### Finding the thickness of a film with (11-20) faces at which AlInSbAs (P3m1) reaches a set minimum direct gap

Question: which thickness of a film with (11-20) faces gives AlInSbAs (P3m1) a minimum direct gap of 1.019 eV, within 0.030 eV? It is answered by runs with r2SCAN+D3(BJ)-ATM in the unnamed plane-wave code. Runs can be done only at 6.6, 10.9, 15.3 and 19.7 Å.

A first calculation at 10.9 Å yields 1.255 eV. Since the value is too high and a single run gives no direction, a second run follows at 19.7 Å, with 0.859 eV.

The runs at 10.9 Å and 19.7 Å bracket the target. A run at 15.3 Å, between them, gives 1.008 eV. Since this lies within the tolerance of the target value, no further runs are needed.